## Finding a crystal with the wanted elastic constant C11 among crystals of space group I4_1/amd

This page follows a search among 12 crystals of space group I4_1/amd for an elastic constant C11 of 87 GPa, within 20 GPa. Each candidate gets its own PET-OMAD-S calculation in UPET 0.3.1. Earlier calculations give the volume per atom for every candidate, as the following table shows.

| candidate | volume per atom (Å³) |
|---|---|
| HfSiO4 | 10.715 |
| TiNbC2 | 10.474 |
| CrB | 8.130 |
| ZrSiO4 | 10.904 |
| TiO2 | 11.295 |
| Ge2C | 15.127 |
| YVSe4 | 26.899 |
| LuVO4 | 12.881 |
| YPO4 | 11.883 |
| ScPO4 | 10.465 |
| Ge2Sn | 26.630 |
| LaPO4 | 13.892 |

Earlier results for crystals of space group I4_1/amd show that those with a larger volume per atom mostly have a lower elastic constant C11. We use this to guide the choice.

The first candidate is TiO2, and its elastic constant C11 comes out as 360 GPa.

We need a lower result, so we take Ge2Sn, with a larger volume per atom of 26.630 Å³. The calculation gives 93 GPa.

The search therefore ends with this crystal as the one we are looking for.